For AsF5 (I4/m), the lattice parameter c should come to 3.857 Å, within 0.001 Å, and the task is to find the pressure that does this. Calculations are made with SevenNet-l3i5+D3(BJ) in SevenNet. The setup allows runs at 0, 0.5, 1, 1.5 and 2 GPa, with no settings in between or beyond these.

The run at 0 GPa comes out at 3.876 Å. So far the result is too high. It is known that pressure usually shortens the lattice parameters. That points to 1 GPa as the next setting, and it gives 3.863 Å. From the last two runs, a linear estimate gives 1.46 GPa. The closest setting available is 1.5 GPa, and it gives 3.857 Å. The result is within the tolerance, so no further runs are needed. The search took three runs in total.

Below is the full list of these runs, in the order in which they were run.

```
pressure (GPa)  c (Å)
0               3.876
1               3.863
1.5             3.857
```